Here we search among 9 crystals of space group R-3m for one with a Debye temperature of 353.9 K, within 10.0 K. Each candidate is calculated in turn with PET-MAD-S 1.6 in UPET 0.3.1.

For each candidate, the volume per atom is available from previous calculations and is listed below.

```json
[
  {"candidate": "Hg2AsI", "volume per atom (Å³)": 27.7},
  {"candidate": "Nb4WSi5", "volume per atom (Å³)": 16.6},
  {"candidate": "Hf8C5", "volume per atom (Å³)": 15.2},
  {"candidate": "In2TeS", "volume per atom (Å³)": 26.3},
  {"candidate": "NbMo3", "volume per atom (Å³)": 16.2},
  {"candidate": "SrLa", "volume per atom (Å³)": 42.5},
  {"candidate": "ScGaP2", "volume per atom (Å³)": 18.0},
  {"candidate": "CsRbCl2", "volume per atom (Å³)": 39.3},
  {"candidate": "MgZnSe2", "volume per atom (Å³)": 19.7}
]
```

Within crystals of space group R-3m, earlier results show the volumes per atom and Debye temperatures mostly moving in opposite directions, with a larger volume per atom usually meaning a lower Debye temperature. This is what guides our choice.

Our first choice is Hf8C5. Its Debye temperature is 407.6 K. That is too high, so next comes a crystal with a larger volume per atom: ScGaP2, whose volume per atom is 18.0 Å³. It gives 328.9 K. Going by a linear estimate through the last two results, the target lies at a volume per atom near 17.1 Å³. Among the remaining crystals, Nb4WSi5 is closest with 16.6 Å³, and it gives 373.0 K. No untried candidate has a volume per atom between 16.6 Å³ and 18.0 Å³, which is where the results so far and the search rule place the wanted crystal. The search therefore closes here, after three runs, with Nb4WSi5's 373.0 K as the closest result.